This search covers 10 crystals that contain rubidium. The target is a band gap of 1.2 eV, with a tolerance of 0.1 eV, and I calculate the candidates singly with PBEsol in SIESTA 5.4.2. For the structures I used geometries previously relaxed with r2SCAN.

For every candidate I already have the mean atomic mass, given in this table.

```
candidate,mean atomic mass (u)
RbPbBr3 (Pnma),106.48
CsRbPdIBr5 (Imm2),94.58
Rb2ZnNiCl6 (P-3m1),50.77
Rb2ZnCuCl6 (P-3m1),51.26
RbCoCl3 (P6_3/mmc),50.15
RbFeCl3 (P6_3/mmc),49.53
Rb2MnS2 (Ibam),58.00
Rb2ZnCoCl6 (P-3m1),50.79
CsRbPb2Br6 (Pmn2_1),111.22
CsRb3Pb4Br12 (Pm),108.85
```

To choose the next candidate, I relied on earlier results for crystals that contain rubidium: in these, a higher mean atomic mass mostly comes with a larger band gap. First I calculated RbPbBr3, and the band gap is 2.7 eV. The value is above the target. I therefore chose Rb2MnS2, with its lower mean atomic mass of 58.00 u, and got 1.1 eV. With this result, I have found the crystal I was looking for, after two runs.